# A search for a set maximum zone-centre phonon frequency without LO shift across crystals of three elements

We calculate the maximum zone-centre phonon frequency without LO shift of 13 crystals of three elements one by one with PET-MAD-S 1.6 in UPET until one lands within 30.0 cm⁻¹ of 694.8 cm⁻¹.

The table below lists the bulk modulus of each candidate from earlier calculations.

```
candidate  structure  bulk modulus (GPa)
Cd4HgTe5         I-4                  37
SrPbCl4         R-3m                  41
ZrHf5N6         P2/m                 225
Ti3Al11W2       P4mm                 118
ZrSi4C5          I-4                 199
Hg5SeS4        I-4m2                  52
YGa2N3            Cm                 142
Sc2GaN3       I4/mmm                 199
GePbB12       P4/mmm                 150
GaAlN2         P-4m2                 198
Ta2Nb3C5       P-6m2                 227
AlInCu          Fmmm                  89
InCuAg2        I-4m2                  90
```

For crystals of three elements, earlier results link a higher bulk modulus to a higher maximum zone-centre phonon frequency without LO shift in most cases, and the search follows this trend. The search begins with ZrSi4C5. Its maximum zone-centre phonon frequency without LO shift comes out at 823.3 cm⁻¹. That is too high, so the next candidate has a lower bulk modulus: GePbB12, at 150 GPa. It gives 1299.2 cm⁻¹. GePbB12 breaks the rule of thumb and moves the value away from the target. Other factors besides bulk modulus clearly matter, so the search proceeds. To bring the value down, we pick a crystal with a lower bulk modulus, Cd4HgTe5 at 37 GPa. It gives 144.5 cm⁻¹. A straight line through the last two results puts the target at a bulk modulus of about 91 GPa. The closest remaining candidate is InCuAg2, at 90 GPa, and it gives 168.8 cm⁻¹. That is too low, so the next candidate has a higher bulk modulus: YGa2N3, at 142 GPa. It gives 699.1 cm⁻¹. This crystal fits the target of 694.8 cm⁻¹, and the search stops here.